**Searching crystals of four elements for a target minimum direct gap**

Which of 14 crystals of four elements has a minimum direct gap of 1.86 eV, within 0.10 eV? Each candidate is calculated in turn. The calculations use PBE in GPAW.

Each candidate already has a calculated mean nearest-neighbour distance. The values are as follows.

\begin{tabular}{lrr}
\hline
candidate & structure & mean nearest-neighbour distance (Å) \\
\hline
SrAl2SnO6 & R3 & 1.9774 \\
CaGaGeH & P3m1 & 2.1252 \\
LaLuAl2O6 & P-3m1 & 1.9619 \\
ZnGeAsP & I2\_12\_12\_1 & 2.4057 \\
MgZrAl2O6 & R32 & 1.9268 \\
CsKTeCl6 & F-43m & 2.8225 \\
Cs2CdSnI6 & P4/m & 3.2432 \\
CdPb2Te2Se & P3m1 & 2.9336 \\
ZrHf2TiO8 & C222 & 2.0253 \\
Li2NbSbS6 & R3 & 2.4181 \\
Sc2AlInN4 & C2/m & 2.1749 \\
KZrCuS3 & Cmcm & 2.5055 \\
KAs4IO6 & P6/mmm & 2.1139 \\
Al2SnPbO6 & R3 & 1.9868 \\
\hline
\end{tabular}

Earlier results cover crystals of four elements. In them, a smaller minimum direct gap usually accompanies a larger mean nearest-neighbour distance. That trend guides which candidate comes next.

ZrHf2TiO8 is calculated first. Its minimum direct gap is 2.98 eV. The result is above the target. So a crystal with a larger mean nearest-neighbour distance comes next: Li2NbSbS6, at 2.4181 Å. It yields 0.57 eV. The last two results suggest, on a straight line, a mean nearest-neighbour distance of about 2.2078 Å. The nearest candidate still open is Sc2AlInN4 (2.1749 Å). Its result is 1.86 eV. This is the crystal sought. The search is complete.